For Rb2O (R-3m), the thickness of a film with (10-11) faces is sought at which the ionisation energy comes to 1.748 eV within 0.004 eV. The runs use PBE in VASP 6.6.1. Calculations are available only at the following settings: 7.3, 10.9, 14.6 and 18.2 Å.

At 14.6 Å, the first run yields 1.761 eV. This is too high, and one run does not show which way to go. A second run at 18.2 Å gives 1.750 eV. The value falls inside the tolerance around the target, 1.748 eV, and the search ends.